This entry searches 11 crystals with the wurtzite structure for one with an elastic constant C13 of 34.4 GPa, within 0.7 GPa. Candidates are calculated one by one with PET-OMAD-S in UPET. From earlier calculations, the candidates have the following values of volume per atom.

```
candidate,volume per atom (Å³)
SiGe,21.2
ZnTe,28.0
GaSb,28.5
CuI,26.4
LiF,10.0
AlAs,22.9
HgS,25.3
CdTe,34.3
MgTe,33.3
HgTe,34.6
ZnS,19.2
```

For crystals with the wurtzite structure, earlier results indicate that the elastic constant C13 is mostly lower where the volume per atom is larger. The search uses this to decide which candidate to try.

1. Starting with HgS gives an elastic constant C13 of 43.3 GPa.
2. Too high, so the search moves to a larger volume per atom. CdTe has 34.3 Å³ and gives 28.1 GPa.
3. The last two results, joined by a straight line, point to a volume per atom of about 30.6 Å³. GaSb, at 28.5 Å³, is the closest left. It gives 22.8 GPa.
4. The rule of thumb fails for GaSb. Its result lies further from the target. Other things than the volume per atom matter too. Search continues. To bring the value up, CuI is chosen for its smaller volume per atom (26.4 Å³). Result: 34.2 GPa.

This is the one that was looked for, with the target of 34.4 GPa met.